For RuWCN (P-6m2), the question is which pressure yields a density of 12.92 g/cm³ within 0.03 g/cm³. Calculations with PET-OMat-S, carried out in UPET, provide the answer. No settings other than 0, 3, 6, 9 and 12 GPa were considered in the runs.

A first calculation at 6 GPa gives a value of 12.80 g/cm³. The current value is too low, and the physics offers a clear guide here: pressure raises the density. Following this, the search turns to 12 GPa, where the value is 13.04 g/cm³.

The last two runs, joined by a straight line, point to roughly 9.0 GPa. At 9 GPa, the closest setting available, the value is 12.93 g/cm³. That result is close enough to the target, so no further runs are needed. In total the search took three runs.